For AlRu (CsCl type), we are looking for the pressure that gives a linear thermal expansion coefficient at 300 K of 7.10 ×10⁻⁶/K within 0.09 ×10⁻⁶/K. Each run is a PBEsol calculation in Quantum ESPRESSO. The available settings are 0, 3, 6 and 12 GPa, and nothing in between can be run.

At 0 GPa, the starting point, the result is 7.88 ×10⁻⁶/K. A value that is too high from the very end of the range narrows things down to one side. Our next run therefore used 6 GPa, and it returned 6.92 ×10⁻⁶/K. The results at 0 GPa and 6 GPa bracket the target, so we tried 3 GPa in the middle ground and got 7.36 ×10⁻⁶/K. We have run out of settings to try. 3 GPa and 6 GPa sit next to each other and their results straddle 7.10 ×10⁻⁶/K, but neither is close enough. The better of the two is 6 GPa, giving 6.92 ×10⁻⁶/K. A linear estimate places the target near 4.8 GPa.